Calculations with MACE-MPA-0 in MACE are used to identify which of 13 crystals that contain aluminium has an elastic constant C33 of 255.5 GPa, within 10.0 GPa. The candidates are treated one at a time.

For each candidate, the formation energy has been obtained in earlier calculations. These values are as follows.

```
candidate	formation energy (eV/atom)
ScZr3Al12 (P4mm)	-0.459
La2AlGaO6 (R-3)	-3.149
Al3Cu2Pt (P4/mmm)	-0.446
Al5As2P3 (R3m)	-0.566
Zn2Al3InO8 (R-3m)	-2.447
Al3Ni2Cu (P4mm)	-0.420
AlIn3O6 (R3)	-2.038
Al4AsP2N (R3m)	-0.560
Al2Ga2Sb3As (P-4m2)	-0.198
Al4SbAs2N (R3m)	-0.311
Al4Ni3Pt (R3)	-0.731
Al3NiPtRu (P4mm)	-0.794
AlIn4SbP4 (I-4)	-0.264
```

In earlier results for crystals that contain aluminium, the formation energy and the elastic constant C33 mostly move in opposite directions: a higher formation energy goes with a lower elastic constant C33. This is used to select candidates. For ScZr3Al12, the first candidate, the calculated elastic constant C33 is 187.7 GPa. The result lies below the target. Moving to a lower formation energy, the next candidate is Al3NiPtRu, at −0.794 eV/atom, and it gives 264.4 GPa. This crystal is therefore the one sought, and the search ends.